I looked among 12 crystals that contain iodine for a density of 8.856 g/cm³, within 0.200 g/cm³. The density was calculated for one candidate after another, with LDA in SIESTA. The mean atomic mass of each candidate is already known and is listed below.

| candidate | mean atomic mass (u) |
|---|---|
| TaAsI (P-6m2) | 128 |
| WMoSb2I2 (P-6m2) | 130 |
| NbBi2SbI2 (P-6m2) | 148 |
| HfIN (R-3m) | 106 |
| WMoAs2I2 (P-6m2) | 114 |
| Cu2SeI2 (Pmmm) | 92 |
| WMoBi2I2 (P-6m2) | 159 |
| MgSiI2O2 (Pmm2) | 56 |
| WMoP2I2 (P-6m2) | 99 |
| RbGeI2Br (Cm) | 98 |
| ScGeSe2I (I-4m2) | 80 |
| PtIClO8 (R3) | 44 |

For crystals that contain iodine, earlier results indicate that a higher mean atomic mass mostly goes with a higher density, and I chose the candidates with this in mind. A first run for WMoBi2I2 gives 10.767 g/cm³. The result lies above the target, so the next candidate was WMoSb2I2, with a lower mean atomic mass of 130 u. Its result is 9.311 g/cm³. Too high, so I looked for a lower mean atomic mass and took WMoAs2I2 (114 u). The result is 9.176 g/cm³. A straight line through the last two results puts the target at a mean atomic mass of about 76 u. Of the remaining candidates, ScGeSe2I comes nearest, at 80 u. It gives 4.613 g/cm³. The linear estimate from the last two results is a mean atomic mass of about 112 u. Among the remaining crystals, HfIN with 106 u is nearest, and its result is 8.956 g/cm³. This meets the target: HfIN gives 8.956 g/cm³, after five runs in all.